Searching crystals of space group Cc that contain phosphorus for a chosen density

The question here is which of 12 crystals of space group Cc that contain phosphorus has a density of 2.725 g/cm³, within 0.100 g/cm³. The density is calculated one candidate at a time with PBEsol in VASP.

The following table gives the mean atomic mass of all candidates, which is known beforehand.

| candidate | mean atomic mass (u) |
|---|---|
| Si5GeP8 | 33 |
| BaPI | 98 |
| Al2GaP3 | 36 |
| AlTlAsP | 84 |
| AlGa2P3 | 43 |
| RbAlPBr | 56 |
| AlBiAsP | 85 |
| GaIn2AsP2 | 73 |
| Al3GaP4 | 34 |
| ScAlAsP | 44 |
| Al2AsP | 40 |
| LiPSe2 | 49 |

Previous results for crystals of space group Cc that contain phosphorus indicate that the density is mostly higher where the mean atomic mass is higher. This relation guided the search. The search starts with Al2GaP3, which gives 2.946 g/cm³. The value is too high. The next choice is therefore Si5GeP8, which has a lower mean atomic mass of 33 u, and its result is 2.716 g/cm³. After two runs, Si5GeP8 is found to meet the target, with 2.716 g/cm³.